An effective electron mass of 0.28 mₑ, within 0.01 mₑ, is wanted from one of 13 crystals that contain zinc. Calculations with PBE+D3 in CP2K 2026.2 test the candidates one after another. All crystal structures had been relaxed with PBE before these calculations. The table below shows the minimum direct gap of each candidate, as found in earlier calculations.

\begin{tabular}{lrr}
\hline
candidate & structure & minimum direct gap (eV) \\
\hline
Zn5SeS4 & R3m & 1.5 \\
ZnSnO3 & R32 & 1.1 \\
BaZnPF & P4/nmm & 0.4 \\
Li2ZnCdP2 & R3m & 0.8 \\
Mg2Zn5Te6S & R3m & 0.7 \\
Cs6ZnCdBr10 & I-42m & 3.3 \\
Cs2CaZnBr6 & Fm-3m & 2.4 \\
MgZnAl4O8 & F-43m & 4.3 \\
ZnHgPbTe3 & P3m1 & 0.5 \\
BaZnNF & P4/nmm & 1.5 \\
Cs2ZnSnBr6 & I4/m & 1.9 \\
Cs2ZnPbBr6 & I4/m & 2.3 \\
Zn2GeSnN4 & Pc & 0.8 \\
\hline
\end{tabular}

Among crystals that contain zinc, those with a larger minimum direct gap mostly have a larger effective electron mass, according to earlier results. The search follows this.

1. Starting with ZnHgPbTe3, we obtain 0.12 mₑ.
2. This lies below the target. We move to a larger minimum direct gap and pick Cs2ZnPbBr6 (2.3 eV). It gives 0.28 mₑ.

That matches the target of 0.28 mₑ. The search ends here.